For CsPbCl3 (cubic perovskite), which share of Pb replaced by Sn gives a lattice parameter a of 5.613 Å within 0.005 Å? Calculations with PBEsol in VASP decide. The admissible settings are 0, 25, 50, 75 and 100 %, and no others.

At 50 %, the first run gives 5.565 Å.

Since the value is too low and one run cannot show the direction, the next run is at 100 %. It gives 5.512 Å.

By a straight line through the last two points, the target lies at about 5 %. Next run at 0 %, the nearest possible setting, gives 5.616 Å.

That meets the target of 5.613 Å within the tolerance, so no further run is needed.